### Finding the biaxial strain in its plane that gives ReMoS4 (single layer) the film height we want

I searched for the biaxial strain in its plane at which the film height of ReMoS4 (single layer) is 3.316 Å, give or take 0.006 Å, using PBE in the unnamed code. For the setting itself, the options are limited to -1.6, -0.8, 0, +0.8 and +1.6 %.

At −0.8 %, the first result was 3.303 Å.

It came out too low. To find out which way to go, I ran −1.6 % as well and got 3.332 Å. Neither of the adjacent settings −1.6 % and −0.8 % gets within the tolerance, although 3.316 Å lies between what they give. The best of them is −0.8 %, with 3.303 Å. By linear interpolation the target would be reached at about −1.16 %, which is not one of the available settings.